Choice of the biaxial strain in the (111) plane for a prescribed band gap of CsCl (CsCl type)

Objective: the biaxial strain in the (111) plane at which CsCl (CsCl type) has a band gap of 7.21 eV, to within 0.01 eV. Method: B3PW91 as implemented in PySCF. Geometries were taken from a preceding PBEsol relaxation. Calculations are available only at the following settings: -1.5, -0.75, 0, +0.75 and +1.5 %.

At 0 %, the initial calculation yields 7.13 eV. The value falls short of the target, and the direction of change is not yet known. A run at +1.5 % gives 7.01 eV. Taking the last two results as linear gives about -1.00 % for the target. The nearest available setting is -0.75 %, with 7.17 eV. A linear fit to the two most recent results places the target near -1.31 %. At -1.5 %, the nearest setting available, the result is 7.21 eV. As this is within tolerance of the target value, no further runs are needed.